The aim is to identify, among 10 films with (001) faces that contain phosphorus, one with a work function of 4.350 eV within 0.040 eV, and to this end the candidates are calculated one at a time with PBE in VASP 6.6.1. Previous calculations supply the mean nearest-neighbour distance of all candidates considered here, which are listed in the following table.

\begin{tabular}{lrrr}
\hline
candidate & crystal structure & film & mean nearest-neighbour distance (Å) \\
\hline
In3B2P5(001) & – & 14 Å, B at the surface & 2.34 \\
Al2In3P5(001) & – & 14 Å, Al at the surface & 2.59 \\
In5As3P2(001) & – & 14 Å, P at the surface & 2.77 \\
MnP(001) & Pnma & 5.8 Å & 2.28 \\
K2InCuP2(001) & – & 7 Å, K at the surface & 2.80 \\
CuP2(001) & P2\_1/c & 10.5 Å & 2.23 \\
ScP(001) & – & 11 Å, Sc at the surface & 2.62 \\
NbPS(001) & Immm & 6.0 Å & 2.45 \\
Ga2In3P5(001) & – & 14 Å, Ga at the surface & 2.62 \\
Ga2AsP(001) & C2/m & 13.6 Å & 2.39 \\
\hline
\end{tabular}

Among films with (001) faces that contain phosphorus, a larger mean nearest-neighbour distance has mostly gone together with a smaller work function in earlier results, which provides a guide for the search. The search begins with Al2In3P5(001), whose work function comes out as 4.938 eV. With the value too high, the next choice is ScP(001), which has a larger mean nearest-neighbour distance of 2.62 Å and gives 4.332 eV. The search therefore ends with this crystal, which matches the target of 4.350 eV after two runs.